Identifying a crystal with a specified Young's modulus among crystals that contain mercury

The aim is to find which of 15 crystals that contain mercury has a Young's modulus of 82.2 GPa, within 2.0 GPa. The Young's modulus is calculated for one candidate at a time with Stillinger-Weber in LAMMPS 22 Jul 2025. The table below lists the mean nearest-neighbour distance of each candidate, taken from earlier calculations.

```
candidate            mean nearest-neighbour distance (Å)
ZnCd2Hg2Te5 (Imm2)                                 2.756
ZnHg3Te4 (P-43m)                                   2.713
Zn3Hg2Se2S3 (R3m)                                  2.416
Hg5Se2S3 (Cm)                                      2.555
Zn3Cd2HgS6 (P3m1)                                  2.400
ZnCd2HgS4 (Pc)                                     2.437
Zn2CdHg3Te3S3 (Cm)                                 2.504
Hg6Te3SeS2 (P31m)                                  2.619
Zn2CdHgTe2Se2 (Pc)                                 2.548
Hg4TeSeS2 (Pm)                                     2.581
CdHg3TeSeS2 (Amm2)                                 2.584
Zn3Cd2HgS6 (P1)                                    2.393
Zn3HgTe2SeS (Cm)                                   2.489
Cd3Hg3Te4Se2 (P3m1)                                2.714
Zn5CdHg2Te8 (Pm)                                   2.666
```

Among crystals that contain mercury, a larger mean nearest-neighbour distance has mostly gone together with a lower Young's modulus in earlier results, and the choice was made accordingly.

Zn5CdHg2Te8 is calculated first. Its Young's modulus is 51.3 GPa. Since the value is too low, the next candidate should have a smaller mean nearest-neighbour distance. Zn3Cd2HgS6 (P3m1) (2.400 Å) is chosen and gives 89.0 GPa. A straight line through the last two results puts the target at a mean nearest-neighbour distance of about 2.448 Å. Of the candidates left, ZnCd2HgS4 comes nearest, with 2.437 Å, and it gives 83.2 GPa. With this result the search is complete: this crystal is the one required.